Among 13 crystals of space group R3m that contain sulfur, we search for one whose density is 3.82 g/cm³ within 0.20 g/cm³. The candidates are calculated one by one with PET-OMat-S+D3(BJ), using UPET 0.3.1. For every candidate we already know the mean atomic mass, as listed below.

```
candidate,mean atomic mass (u)
NaNbS3,42
Cd3HgTe3S,119
Y4CdAs4S,80
Al2SeS,41
Zn2BeS3,39
WTeS,114
Cd4SeS3,78
TaCu3SeS3,68
InBiS3,84
Sc4CdAs4S,62
MgZn4Se4S,63
BiSbTe2S,124
BiSbS3,85
```

Among crystals of space group R3m that contain sulfur, a higher mean atomic mass mostly goes with a higher density, according to earlier results. This guided which candidate to try next.

Our first candidate, InBiS3, gives a density of 5.89 g/cm³.

The result is above the target. We therefore pick NaNbS3, whose mean atomic mass is lower at 42 u, and obtain 3.09 g/cm³.

A straight-line estimate through the latest two results gives a mean atomic mass of about 53 u. Of the candidates not yet calculated, Sc4CdAs4S lies nearest, at 62 u, and yields 3.81 g/cm³.

This is the crystal we were looking for, so the search ends here.